Among 11 crystals that contain germanium, we look for one with a Young's modulus of 48.1 GPa, within 5.0 GPa. We calculate candidates one by one with rev-vdW-DF2 in CP2K 2026.2.

The next table collects the volume per atom for each candidate, as found in earlier calculations.

\begin{tabular}{lr}
\hline
candidate & volume per atom (Å³) \\
\hline
SiGe (zinc blende) & 22.0 \\
GeSnS2 (R3m) & 23.2 \\
Ge3C (R3m) & 18.1 \\
GePbSe2 (R3m) & 28.9 \\
SiGe (R-3m) & 22.0 \\
PtGe2 (Pnnm) & 18.5 \\
Ge4TeSe2S (Pm) & 25.1 \\
HfTaGe2 (P4/mmm) & 19.0 \\
GeSe (R-3m) & 24.9 \\
GeO2 (rutile) & 9.8 \\
GeSnTeSe (R3m) & 28.9 \\
\hline
\end{tabular}

Among crystals that contain germanium, a larger volume per atom mostly goes with a lower Young's modulus, according to earlier results. This guides our next pick.

First we calculate HfTaGe2, which gives a Young's modulus of 157.5 GPa. The value is too high. Next comes Ge4TeSe2S, whose volume per atom of 25.1 Å³ is larger, and it gives 39.9 GPa. Linear estimate: a volume per atom of about 24.7 Å³. Among the remaining crystals, GeSe (24.9 Å³) comes nearest, and its result is 47.7 GPa. This is the crystal we are looking for, so the search stops here.